Goal: among 11 crystals of space group I4/mmm, a crystal with a minimum direct gap of 1.0 eV (within 0.2 eV). Each candidate was run singly with GLLB-SC in GPAW. Geometry: relaxed with PBE prior to the calculations recorded here. Candidates, with their mean atomic mass already known:

\begin{tabular}{lr}
\hline
candidate & mean atomic mass (u) \\
\hline
LiCuO & 28.83 \\
Na2HgO2 & 55.71 \\
Zr2HfO6 & 50.77 \\
Ba2HfO4 & 73.88 \\
Ba2ZrO4 & 61.41 \\
Ta2O5 & 63.13 \\
Pb3SeS2 & 127.45 \\
Ba2PbO4 & 77.98 \\
Cs2InCuBr6 & 92.36 \\
Cd3Br4F2 & 77.20 \\
Cs2CdCl4 & 74.29 \\
\hline
\end{tabular}

Guide for the choice: in earlier results for crystals of space group I4/mmm, those with a higher mean atomic mass mostly had a smaller minimum direct gap. Started with Cs2InCuBr6, which gave 2.1 eV. Since the value was too high, the next candidate needed a higher mean atomic mass. Pb3SeS2, at 127.45 u, was run and gave 1.1 eV. The value fell within the tolerance, so the search ended with this crystal.